We have been working through 12 crystals that contain tantalum to find one with a mean nearest-neighbour distance of 2.44 Å, within 0.03 Å, by calculating the mean nearest-neighbour distance of each candidate in turn with PBE in CP2K. The table below gives the mean atomic mass of each candidate, which was known before the search began.

| candidate | structure | mean atomic mass (u) |
|---|---|---|
| ZrTaGe2 | P4/mmm | 104.36 |
| TaReMoP3 | P-6 | 92.67 |
| TaW5 | Cmmm | 183.36 |
| TaAs | rock salt | 127.94 |
| LiTa2AgO6 | R3 | 57.27 |
| TaWGe4 | P4/mmm | 109.22 |
| Ta5NbC6 | P-6 | 89.14 |
| Ta3Se4 | C2/m | 122.68 |
| Lu2TaNbSi4O16 | P-4m2 | 41.34 |
| Ta3Te4 | C2/m | 150.46 |
| Hf2TaNbSi4 | Pmmm | 92.90 |
| Sr2TaRuO6 | C2/m | 55.33 |

For crystals that contain tantalum, previous results indicate that the mean nearest-neighbour distance tends to be larger where the mean atomic mass is higher, and the choice of the next candidate followed this trend.

A first calculation, for Ta5NbC6, yielded a mean nearest-neighbour distance of 2.16 Å. As that fell short of the target, Ta3Se4 followed, a crystal with a higher mean atomic mass (122.68 u), and it gave 2.61 Å. The last two results, joined by a straight line, suggest a mean atomic mass of about 110.01 u. The nearest remaining candidate is TaWGe4 (109.22 u), for which we found 2.74 Å. The calculation for TaWGe4 did not follow the rule of thumb and led away from the target, so the mean atomic mass cannot be the whole story. We pressed on with the remaining candidates. With the value above the target, we moved to TaReMoP3, whose mean atomic mass of 92.67 u is lower, and found 2.46 Å. With this result the sought crystal had been found, and no further candidates were examined.